### Screening crystals that contain silicon for a prescribed minimum direct gap

Calculations with HSE06+D3(BJ) in VASP are used to search 11 crystals that contain silicon for one with a minimum direct gap of 2.589 eV, within 0.200 eV. Only one candidate is calculated at a time. The geometries were taken from an earlier relaxation carried out with PBEsol. The following table gives the known mean atomic mass of every candidate.

\begin{tabular}{lrr}
\hline
candidate & structure & mean atomic mass (u) \\
\hline
Mg2Si & antifluorite & 26 \\
Si2Bi3PO14 & P1 & 47 \\
Mg2SiO4 & spinel & 20 \\
Si3N4 & I-43d & 20 \\
SiC & zinc blende & 20 \\
CaGaSiH & P3m1 & 35 \\
Cu2HgSiTe4 & I-42m & 108 \\
CdCu2SiTe4 & I-42m & 97 \\
SiO2 & P3\_221 & 20 \\
Cd4SiS6 & Cc & 61 \\
SrSiGePbO6 & Pmmm & 49 \\
\hline
\end{tabular}

For crystals that contain silicon, earlier results indicate that the minimum direct gap is mostly smaller where the mean atomic mass is higher. This trend is used in choosing the next candidate.

1. SiO2 is calculated first. The result is 7.991 eV.
2. The value lies above the target. A candidate with a higher mean atomic mass is therefore needed, and CdCu2SiTe4, with 97 u, is calculated, giving 1.250 eV.
3. Since the result falls short of the target, the next candidate should have a lower mean atomic mass. Cd4SiS6 is chosen (61 u), and 2.686 eV is obtained.

This crystal meets the target within the tolerance, and no further candidates are examined after three runs.